What biaxial strain in the (111) plane gives CdF2 (fluorite) the volume per atom we want?

The question here is which biaxial strain in the (111) plane brings the volume per atom of CdF2 (fluorite) to 13.89 Å³, within 0.02 Å³. We answer it with PBE calculations in VASP. The choice is limited to the settings that can actually be calculated, namely -2, -1, 0, +1 and +2 %.

We start at 0 % and get 13.80 Å³. With the current value too low, we can use a simple physical fact. Stretching a crystal usually gives it more volume. Following this, the search moves to +2 % and obtains 13.98 Å³.

The last two runs, joined by a straight line, reach the target at roughly +1.0 %. So the next run is at +1 %, the nearest setting available, giving 13.89 Å³. With this result inside the tolerance, the search is complete after three runs.